**Finding the biaxial strain in the (001) plane that gives ZnGeN2 (Pna2_1) a chosen mean nearest-neighbour distance**

Our aim is a mean nearest-neighbour distance of 1.913 Å for ZnGeN2 (Pna2_1), within 0.002 Å, by choosing the biaxial strain in the (001) plane. We find the right setting through MACE-MPA-0 calculations done with MACE 0.3.16. We are restricted here to a fixed set of settings, namely -2, -1, 0, +1 and +2 %.

Our starting point is 0 %. There the result is 1.924 Å. We know that stretching a crystal usually moves its atoms apart. With the current value too high, this points to -1 % as the next setting, and the run there gives 1.914 Å. With this, the target of 1.913 Å is met within the tolerance, and we stop.